# In4CdAs4S (R3m): the biaxial strain in the (10-10) plane at which a target volume per atom is reached

Sought is the biaxial strain in the (10-10) plane at which In4CdAs4S (R3m) has a volume per atom of 27.197 Å³ (within 0.020 Å³). Calculations with LDA in CP2K 2026.2 are used for this. The runs are restricted to 0, +0.5, +1 and +1.5 %.

A starting run at 0 % yields 27.049 Å³. Because stretching a crystal usually gives it more volume, a value that is too low indicates on which side the next setting should lie. The setting +0.5 % was taken and yielded 27.201 Å³. Since the tolerance is satisfied, the search stops at this point, after two runs. About +0.487 % is obtained by interpolation as the setting for exactly 27.197 Å³.